This entry seeks the strain along [1-100] under uniaxial stress at which Cd3Cu2P10 (R3m) has a uniaxial stress of -0.6 GPa. A deviation of 0.1 GPa is accepted. The runs use PBEsol in VASP 6.6.1. The permitted settings are -1, -0.5, +0.5 and +1 %. Runs at other settings are not possible.

Starting at +0.5 % gives a value of 0.6 GPa.

It is known that more stretching needs more tensile stress. The value reached so far is too high. The next run therefore uses -0.5 %. Its result is -0.6 GPa.

This is close enough to the target. No further runs are needed.